### The strain along [100] under uniaxial stress needed for a chosen transverse strain in Si2GeC (Cm)

Target: a transverse strain of 0.72 % for Si2GeC (Cm), with a tolerance of 0.07 %. We vary the strain along [100] under uniaxial stress and calculate each case with PET-OMAD-S in UPET. The settings we can actually compute are -2.4, -1.2, +1.2 and +2.4 %, and no others.

We start at −1.2 % and get 0.34 %. The value so far is too low. Since a crystal that is stretched in one direction usually shrinks across it, the next setting to try is −2.4 %, and it gives 0.69 %. That lands within the tolerance around the target 0.72 %, and we stop.